Search over strain along [010] under uniaxial stress for a target transverse strain of Al2O3 (C2/m)

It is to be determined at which strain along [010] under uniaxial stress the transverse strain of Al2O3 (C2/m) is 0.17 %, with a tolerance of 0.04 %. PET-OMat-S calculations in UPET 0.3.1 are used for this. For this question, results can be obtained at -1.6, -0.8, +0.8 and +1.6 % only.

A first run was made at +0.8 %, giving -0.18 %.

With the value so far being too low, the search is moved towards -0.8 %, because a crystal that is stretched in one direction usually shrinks across it. This run gives 0.18 %.

This agrees with the target of 0.17 % within the tolerance. The search is therefore completed, after two runs.